The runs below search for the biaxial strain in the (11-20) plane that gives Li2TaNbO6 (R3) a density of 5.794 g/cm³, allowing 0.006 g/cm³ either way. They were done with PBE in VASP. Within this data set, results can only be looked up at 0, +0.5, +1 and +1.5 %.

The first setting tried is +1.5 %, and the result is 5.752 g/cm³. The current value is too low, and stretching a crystal usually lowers its density. The search therefore moves to +1 %, which gives 5.792 g/cm³. This meets the target of 5.794 g/cm³ within the tolerance. The search took two runs in total.